Finding the pressure at which Ta2NbRu4W (P4mm) reaches a chosen lattice parameter a

For Ta2NbRu4W (P4mm), the question is what pressure gives a lattice parameter a of 2.948 Å, within 0.003 Å. Runs at different settings were calculated in GPAW with PBEsol. It should be kept in mind that runs are possible only at 0, 2, 4 and 8 GPa.

Starting at 0 GPa, the calculated value is 2.968 Å.

At this stage the value is too high. Since pressure usually shortens the lattice parameters, the search moved to 4 GPa, and the calculation there gave 2.953 Å.

The last step went the right way but not far enough, so the next run goes further, to 8 GPa. This gives 2.940 Å.

The search ends without a match. The results for 4 GPa and 8 GPa bracket the target of 2.948 Å, but both are outside the tolerance, and there is no setting between them. The nearest result is 2.953 Å, from 4 GPa. Drawing a straight line between the two results gives an estimate of about 5.5 GPa for the target.